Using VASP with LDA, we locate the strain along [001] under uniaxial stress at which Si2Ge3Sn (I-4m2) reaches a transverse strain of 0.318 % to within 0.030 %. The available settings are limited to -1, -0.5, +0.5 and +1 %.

We start at +0.5 % and obtain −0.150 %.

The current value is too low. Since a crystal that is stretched in one direction usually shrinks across it, the next run uses −1 % and gives 0.299 %.

This lies within the tolerance of the target, and the search ends here.